Which of 13 crystals that contain ytterbium had a formation energy of -2.94 eV/atom, within 0.10 eV/atom? To find out, we calculated the formation energy of one candidate at a time, using PBEsol in VASP. The following table shows the mean nearest-neighbour distance for each candidate, taken from earlier calculations.

| candidate | mean nearest-neighbour distance (Å) |
|---|---|
| YbSi (Cmcm) | 2.7168 |
| YbZn2Sb2 (P-3m1) | 2.7597 |
| YbYAl2O6 (P-3m1) | 1.9258 |
| YbAl2Sb2 (P-3m1) | 2.8429 |
| YbGdAl2O6 (P-3m1) | 1.9290 |
| YbTiWO6 (P4mm) | 1.9406 |
| CaYbMg4 (P-6m2) | 3.2176 |
| YbZrS2F2 (P4mm) | 2.4203 |
| YbYH2O4 (Pm) | 1.5995 |
| YbMn2BiSb (P3m1) | 2.7360 |
| YbMn2Sb2 (P-3m1) | 2.7004 |
| YbWSnO6 (P4mm) | 1.9792 |
| BaYbMg4Bi4 (C2/m) | 3.0007 |

We used a trend seen in earlier results for crystals that contain ytterbium: those with a larger mean nearest-neighbour distance mostly had a higher formation energy. This guided which candidate we picked. The search started with YbYAl2O6. The calculation gave -3.40 eV/atom. The last value was too low, so we looked for a larger mean nearest-neighbour distance. With 1.9792 Å, YbWSnO6 fit, and it gave -2.37 eV/atom. This was too high, so next we chose a crystal with a smaller mean nearest-neighbour distance: YbGdAl2O6, whose mean nearest-neighbour distance is 1.9290 Å. It gave -3.36 eV/atom. Since the value was too low, the next candidate needed a larger mean nearest-neighbour distance. We took YbTiWO6 (1.9406 Å), which gave -2.89 eV/atom. That was close enough, and we had found the crystal we were after.